We want the biaxial strain in the (001) plane at which AlFe7 (I4/mmm) has a net spin moment per atom of 1.87 μB. A deviation of up to 0.01 μB is acceptable. The calculations use PBEsol in VASP 6.6.1. Runs are available only at 0, +1.2, +2.4 and +3.6 %.

The first run, at 0 %, gives 1.75 μB. The search starts at the edge of the range of settings. That first value is already too low. So every remaining candidate lies on one side. Next comes +1.2 %. The result is 1.79 μB. Draw a straight line through the last two results. It meets the target near +3.6 %. We run the nearest setting, +3.6 %, and get 1.92 μB. The last two runs define a straight line. That line hits the target at roughly +2.7 %. The run at +2.4 %, the nearest setting, gives 1.87 μB. That result is close enough to the target of 1.87 μB. The search stops here.

All runs so far are collected below in the order in which they were carried out.

```
strain (%)  net moment per atom (μB)
0                               1.75
1.2                             1.79
3.6                             1.92
2.4                             1.87
```